The aim of this search is to find the biaxial strain in the (001) plane at which the volume per atom of Mn3Co3Sn2 (Amm2) reaches 13.88 Å³, within 0.01 Å³. The question is answered with CHGNet 0.3.0 calculations in the chgnet package. For this question, the available settings are -3, -2, -1 and 0 %. Runs at any setting in between cannot be made.

As a starting point, a run at -3 % yields 13.76 Å³. So far the value is too low. Since stretching a crystal usually gives it more volume, the next setting should lie on the side that corrects this, and -2 % was chosen. It gave 13.82 Å³. Drawing a straight line through the last two runs places the target near -1.0 %. The closest setting that can be used is -1 %, and there the result is 13.87 Å³. This is close enough to the target to end the search, which took three runs in total.